The task was to find a crystal with an elastic constant C12 of 119.57 GPa, within 5.00 GPa, among 12 elemental crystals. Calculations used SevenNet-l3i5 in SevenNet, one crystal after another.

The volume per atom of every candidate was already known from earlier calculations. Here they are.

| candidate | structure | volume per atom (Å³) |
|---|---|---|
| In | fcc | 27.628 |
| Au | bcc | 18.292 |
| Mn | bcc | 11.013 |
| Si | diamond | 20.421 |
| Li | fcc | 20.119 |
| Pd | fcc | 15.462 |
| Pd | hcp | 15.505 |
| Sc | hcp | 24.716 |
| Cu | P6_3/mmc | 11.784 |
| Au | fcc | 18.130 |
| Au | I4/mmm | 18.454 |
| Ge | diamond | 23.759 |

The choice followed earlier results for elemental crystals. In these, the elastic constant C12 was mostly lower where the volume per atom was larger. The first candidate was Pd (fcc). Its elastic constant C12 came out as 147.25 GPa. Too high. The next candidate needed a larger volume per atom. Au (fcc) had 18.130 Å³ and gave 131.46 GPa. A linear estimate placed the target at a volume per atom of about 20.139 Å³. Among the remaining crystals, Li was closest at 20.119 Å³. It came out at 13.07 GPa. A straight line through the last two results put the target at a volume per atom of about 18.330 Å³. Of the crystals left, Au (bcc) came nearest, with 18.292 Å³. It gave 127.95 GPa. Fitting a straight line to the last two results gave a volume per atom of about 18.425 Å³. The next run was on Au (I4/mmm), with 18.454 Å³. The value was 120.27 GPa. Au (I4/mmm) gave 120.27 GPa. That met the target of 119.57 GPa, after five runs.